The target is a volume per atom of 25.80 Å³ for GeSnSe2 (R-3m), within 0.07 Å³. We calculate with PBE in VASP 6.6.1 to locate the biaxial strain in the (0001) plane that gives it. Runs are available at -2.4, -1.2, 0, +1.2 and +2.4 % and at no other setting.

A first calculation at 0 % gives 25.18 Å³. The value so far is too low. Since stretching a crystal usually gives it more volume, the search moves to +2.4 %, which gives 25.83 Å³. This is within the tolerance, so the search ends.